To find a crystal with an effective hole mass of 0.8 mₑ within 0.1 mₑ among 10 crystals that contain zirconium, candidates are calculated one after another with WC in SIESTA. Values of the band gap, known from earlier calculations, are given for each candidate in the table below.

```json
[
  {"candidate": "Zr2TiGeO8", "structure": "I-4", "band gap (eV)": 3.1},
  {"candidate": "Sr2ZrHfO6", "structure": "Fm-3m", "band gap (eV)": 3.4},
  {"candidate": "Zr2TiSiO8", "structure": "I-4", "band gap (eV)": 3.1},
  {"candidate": "Sr2ZrPbO6", "structure": "Fm-3m", "band gap (eV)": 2.3},
  {"candidate": "SrZr2PbO6", "structure": "Cmmm", "band gap (eV)": 2.9},
  {"candidate": "Zr3HfSe8", "structure": "P1", "band gap (eV)": 0.5},
  {"candidate": "ZrRuTe", "structure": "half-Heusler", "band gap (eV)": 1.0},
  {"candidate": "ZrSiC2", "structure": "P6_3mc", "band gap (eV)": 0.8},
  {"candidate": "ZrTi2SnO8", "structure": "Imm2", "band gap (eV)": 1.6},
  {"candidate": "SrZrO3", "structure": "R3m", "band gap (eV)": 3.3}
]
```

For crystals that contain zirconium, earlier results link a larger band gap with a larger effective hole mass in most cases, which indicates where to look next. First, Zr3HfSe8 is calculated, giving an effective hole mass of 0.3 mₑ. The value is too low, which points to a larger band gap. The next candidate, ZrTi2SnO8 at 1.6 eV, gives 1.9 mₑ. Following a straight line through the two latest results, the target lies at a band gap near 0.8 eV, so ZrSiC2 (0.8 eV), the nearest remaining candidate, is tried and gives 0.8 mₑ. ZrSiC2 meets the target with 0.8 mₑ, after three runs.